This search concerns NaBeSb (P6_3/mmc): which biaxial strain in the (0001) plane brings its maximum zone-centre phonon frequency without LO shift to 569 cm⁻¹, within 3 cm⁻¹? Each run is a calculation with r2SCAN in GPAW. Calculations are possible at -2.4, -1.6, -0.8 and 0 % and at no other settings.

The search begins at 0 %, with a result of 532 cm⁻¹. Since the first run was made at an extreme setting and returned a value that was too low, the search can continue in one direction only. The next run used -1.6 % and gave 569 cm⁻¹. Since this is within the tolerance, the search is closed, having taken two runs in total.